A volume per atom of 14.05 Å³, within 0.03 Å³, was sought for BaSnO3 (cubic perovskite) by varying the biaxial strain in the (001) plane. All runs were performed with PBEsol in VASP. The settings available for the runs are limited to -3, -2, -1 and 0 %.

Initially, a value of 13.65 Å³ was obtained at -2 %. The result up to this point was too low. This, together with the fact that stretching a crystal usually gives it more volume, led to -1 % being calculated next, and 13.84 Å³ was obtained. A straight line through the last two runs reaches the target at about +0.1 %. The nearest available setting, 0 %, gave 14.04 Å³. With this, the target was reached to within the tolerance after three runs in total.